The question is at which pressure the lattice parameter a of TiFe2BiO6 (R3) reaches 5.2517 Å, within 0.0020 Å. Calculations with PBEsol in the unnamed code answer it. Calculations are available only at 0, 1.5, 3 and 6 GPa, so the answer must be chosen from these settings.

A first calculation at 0 GPa yields 5.2913 Å.
Because pressure usually shortens the lattice parameters, a value that is too high calls for a move to 3 GPa. That setting gives 5.2707 Å.
A straight line through the two latest results gives about 5.8 GPa for the target. The nearest available setting, 6 GPa, yields 5.2524 Å.
This meets the target of 5.2517 Å within the tolerance, and no further runs are needed.